**Finding the strain along [010] under uniaxial stress at which Si5Ge3 (Amm2) reaches a wanted band gap**

At which strain along [010] under uniaxial stress does the band gap of Si5Ge3 (Amm2) reach 0.75 eV, within 0.01 eV? We answer this with HSE06@PBE calculations in GPAW 26.7.0. All structures had been relaxed with LDA before these calculations. Runs can be performed at -2.4, -1.6, -0.8 and 0 %, but not at any intermediate setting.

Our first run is at 0 % and gives 1.00 eV. Starting from an extreme setting, the first result came out too high. This leaves the settings on one side only, and the next run, with -0.8 %, yields 0.94 eV. Going further in the same direction, to -1.6 %, yields 0.85 eV. Drawing a straight line through the latest two points puts the target near -2.49 %. At -2.4 %, the closest setting, the result is 0.75 eV. That result meets the target of 0.75 eV within the tolerance, and we stop after four runs.